In this example we search among 8 crystals of space group Pm that contain nitrogen. The goal is a band gap of 1.55 eV, within 0.09 eV. We run rev-vdW-DF2 calculations in VASP, one candidate after another. The structures used here were not relaxed with the same method. They were relaxed beforehand with PBEsol. The table below lists the mean atomic mass of every candidate. These values are already known.

```
candidate   mean atomic mass (u)
Ca12AsP3N4                  35.2
HfGe5N8                     46.7
Si5GeN8                     23.2
Si3Ge3N8                    29.6
GeSn5N8                     55.6
Ca12As3PN4                  39.6
Ge5SnN8                     42.4
Si2GeSn3N8                  42.6
```

Earlier work on crystals of space group Pm that contain nitrogen gives us a hint. If the mean atomic mass is higher, the band gap is mostly smaller. We follow this hint when choosing.

Let us begin with Si2GeSn3N8. Its band gap is 1.33 eV.

This result is too low. So we pick a crystal with a lower mean atomic mass. We choose Ge5SnN8, whose mean atomic mass is 42.4 u. It gives 1.50 eV.

Ge5SnN8 is the answer. It gives 1.50 eV, which meets the target of 1.55 eV. This took two runs.